Problem: at which biaxial strain in the (0001) plane does the band gap of AlGaIn2O6 (P-6m2) reach 1.70 eV, within 0.01 eV? We answer this with calculations using PBEsol in VASP 6.6.1. Runs are possible only at the settings -0.5, 0, +0.5 and +1 %.

A first calculation at 0 % yields 1.79 eV. That is too high. A single point does not show the trend. A run at +1 % gives 1.71 eV. That is close enough to 1.70 eV. No further run is needed.